The search concerns MoSi2 (I4/mmm) and asks which pressure brings its elastic constant C33 to 573 GPa, within 2 GPa. The answer is obtained from PBEsol calculations in VASP 6.6.1. Calculations are available only at 0, 1.5, 3, 4.5 and 6 GPa.

Starting at 0 GPa, the calculation gives 524 GPa.

A value that is too low at the very edge of the range leaves only one direction open. Accordingly, 3 GPa is tried next, with a result of 549 GPa.

The last two results, joined by a straight line, point to about 5.9 GPa. The nearest available setting is used, at 6 GPa, and gives 573 GPa.

This satisfies the tolerance. The search therefore ends, having required three runs in total.